Sought is the pressure at which InP (zinc blende) has a volume per atom of 23.9 Å³, within 0.1 Å³. Calculations with rSCAN in VASP are used. Calculations can be carried out only at 0, 2, 4 and 6 GPa.

A first run is made at 0 GPa, giving 25.7 Å³. It is known that pressure lowers the volume per atom. With the current value too high, 2 GPa was therefore chosen next, and 25.0 Å³ was obtained.

The linear estimate based on the last two runs is 5.1 GPa. Taking the nearest available setting, 6 GPa, yields 23.9 Å³. With this, 23.9 Å³ is matched within the tolerance after three runs, and the search is closed.